The aim is to find, among 14 crystals that contain titanium, one with a Debye temperature of 396 K within 20 K. Candidates are calculated one after the other with PET-OMat-S in UPET 0.3.1. The mean nearest-neighbour distance of each candidate, known from earlier calculations, is listed below.

```
candidate,mean nearest-neighbour distance (Å)
TiTaMo (Imma),2.743
HfTi2VO8 (P-1),1.968
TiCo3C (Pm-3m),2.033
TiCuW (P4/nmm),2.644
ZrTi2NbN4 (P4/mmm),2.166
ZrTiC2 (P-3m1),2.259
Ti2CoSi (F-43m),2.606
Zr2TiPtSi4 (Pm),2.540
Ti5Al3N8 (C2/m),2.059
HfTi3C4 (C2/m),2.174
TiTaSi2 (Pmmm),2.600
TiTa2NbO8 (Pmmm),2.012
TiTa2NbO8 (Cmmm),2.027
TiTa2Co9 (P4/mmm),2.543
```

For crystals that contain titanium, earlier results indicate that the Debye temperature is mostly lower where the mean nearest-neighbour distance is larger. The choice of candidates follows this.

The first candidate is HfTi2VO8, with a Debye temperature of 644 K. The value is too high, so we turn to ZrTiC2, whose mean nearest-neighbour distance is larger at 2.259 Å. Its result is 769 K. ZrTiC2 does not follow the expected trend: its result moved away from the target. Other factors besides the mean nearest-neighbour distance matter, and further candidates are calculated. Being above the target, this calls for a larger mean nearest-neighbour distance. TiTaMo, at 2.743 Å, gives 328 K. From a straight line through the two latest results, the target corresponds to a mean nearest-neighbour distance of roughly 2.668 Å. Among the remaining crystals, TiCuW (2.644 Å) is closest. Its result is 364 K. Joining the last two results by a straight line gives about 2.556 Å as the mean nearest-neighbour distance for the target. TiTa2Co9, with 2.543 Å, is nearest among those left and gives 462 K. A linear estimate from the last two results places the target near a mean nearest-neighbour distance of 2.611 Å. The closest remaining candidate is Ti2CoSi, at 2.606 Å, with 401 K. With a result inside the tolerance, this is the crystal sought, found after six runs.